Solving for the biaxial strain in the (010) plane at which Ru2SnSeS2 (Pc) reaches a target density

The biaxial strain in the (010) plane is varied for Ru2SnSeS2 (Pc). The aim is a density of 6.859 g/cm³, with a tolerance of 0.020 g/cm³. VASP computes each run with PBE. The available settings are -1, 0, +1 and +2 %. No others can be used.

First run: at 0 %, the value is 7.072 g/cm³.
The value so far is too high. We know that stretching a crystal usually lowers its density. The next setting is therefore +2 %. It gives 6.868 g/cm³.
The result is close enough to 6.859 g/cm³. No further run is needed.